We look for the strain along [001] under uniaxial stress that brings the uniaxial stress of NbPb2BiO6 (Amm2) to -0.34 GPa, with a tolerance of 0.03 GPa. The calculations use PBE as implemented in VASP. Runs can be carried out at -2, -1, +1 and +2 % but not in between or beyond these settings.

At +1 %, the starting point, the result is 0.14 GPa.
It is well established that more stretching needs more tensile stress. With the current value too high, the sensible next choice is -1 %, and it yields -0.16 GPa.
A straight line through the last two runs reaches the target at about -2.2 %. The nearest available setting is -2 %, which gives -0.35 GPa.
This is close enough to the target of -0.34 GPa, within the tolerance, and the search ends after three runs.

Here are all of the runs from this part, in the order in which they were made.

| strain (%) | uniaxial stress (GPa) |
|---|---|
| 1 | 0.14 |
| -1 | -0.16 |
| -2 | -0.35 |